**Search over strain along [100] under uniaxial stress for a set volume per atom of Sc3CoC4 (Immm)**

The question is which strain along [100] under uniaxial stress brings the volume per atom of Sc3CoC4 (Immm) to 10.36 Å³, within 0.01 Å³. Calculations with LDA in CP2K answer it. The set of possible settings is limited to -3, -2, -1 and 0 %.

At -2 %, the first result is 10.41 Å³. So far the result is too high. Since stretching a crystal usually gives it more volume, the next setting is -3 %. It gave 10.36 Å³. This is within the tolerance. The search ends.